We look for a band gap of 4.02 eV, to within 0.10 eV, among 10 crystals of space group Pnma that contain oxygen, calculating the candidates one by one with HSE06 in VASP. The calculations start from structures that had already been relaxed with PBE. The table below lists the known mean atomic mass of each candidate.

```
candidate  mean atomic mass (u)
LiMnPO4                      22
VCdAgO4                      48
GaInO3                       47
BeAl2O4                      18
CdAl2O4                      33
MgCO3                        17
YCoO3                        39
SrZrO3                       45
TiO2                         27
Li2HIO                       32
```

Previous results for crystals of space group Pnma that contain oxygen point to a simple trend, in which those with a higher mean atomic mass mostly have a smaller band gap. The choice of candidates follows this trend.

Our first choice is GaInO3. Its band gap is 3.03 eV. Too low, so we move to a lower mean atomic mass and try YCoO3 (39 u). Its result is 3.08 eV. The value is too low. Li2HIO has a lower mean atomic mass, namely 32 u, so it comes next, giving 5.40 eV. Going by a linear estimate through the last two results, the target lies at a mean atomic mass near 36 u. Among the remaining crystals, CdAl2O4 is closest with 33 u, and it gives 4.00 eV. The result for CdAl2O4, 4.00 eV, is close enough to 4.02 eV. It took four runs.